# Pressure required for a given density in Ti (bcc)

For Ti (bcc), the pressure is varied until the density comes to 4.651 g/cm³ within 0.010 g/cm³. Method: PBE, program: SIESTA. Runs are possible only at the following settings: 0, 1.5, 3 and 6 GPa.

Starting at 6 GPa, a value of 4.816 g/cm³ is found.

Because pressure raises the density, and the value obtained so far is too high, the search was moved to 1.5 GPa. This run gave 4.646 g/cm³. This is within the tolerance, and the search ends.